## Which strain along [110] under uniaxial stress brings GaP (zinc blende) to the wanted volume per atom

To find the strain along [110] under uniaxial stress at which the volume per atom of GaP (zinc blende) comes to 19.95 Å³ (within 0.02 Å³), I did a series of PBEsol calculations with VASP. The setup allows runs at -2, -1, 0, +1 and +2 %, but not at any other setting.

At +1 %, the first result was 20.18 Å³.

With the current value too high, and given that stretching a crystal usually gives it more volume, the sensible next step was −1 %. It produced 19.96 Å³. This lands close enough to the target of 19.95 Å³, and the search ended after two runs.